Target: density of Si3GeO8 (Cmmm) equal to 4.67 g/cm³ (tolerance 0.02 g/cm³). Varied: biaxial strain in the (010) plane. Method: rigid-ion Morse, LAMMPS 22 Jul 2025. Runs exist for -3, -1.5, 0, +1.5 and +3 % only. Other settings are not covered.

At -3 %, the first calculation yields 4.77 g/cm³.

The current value is too high. Since stretching a crystal usually lowers its density, the next setting is 0 %, which gives 4.58 g/cm³.

A straight line through the last two runs reaches the target at about -1.4 %. The nearest available setting is -1.5 %, which gives 4.67 g/cm³.

That lies within the tolerance, so no further runs are made.